The share of Zn replaced by Hg is sought at which MgZn3Cd2O6 (Cm) has a lattice parameter b of 3.633 Å (tolerance 0.010 Å). Runs are done with SevenNet-l3i5 in SevenNet 0.13.0. No settings other than 0, 33.3, 66.7 and 100 % can be run.

Starting at 66.7 %, the result is 3.536 Å. The result lies below the target. A second run at 100 % is made to find the direction and yields 3.632 Å. The search ends here, since the result is close enough to the target. Total: two runs.